Our aim is a lattice parameter a of 8.502 Å for TaWMoP3 (Cm), within 0.008 Å. The setting to vary is the share of P replaced by C, and each run is a PET-OMAD-S calculation in UPET 0.3.1. Runs can be done at 0, 5.56, 11.11 and 16.67 %, but not at any setting in between or beyond.

At 16.67 %, the first result is 8.407 Å.

Starting at one end of the range gave a value below what we want. From here the search can only go one way, so we try 11.11 %. The result is 8.448 Å.

A straight line through the last two runs reaches the target at about 3.8 %. The nearest available setting is 5.56 %, which gives 8.504 Å.

That is close enough to the target of 8.502 Å, so the search ends after three runs.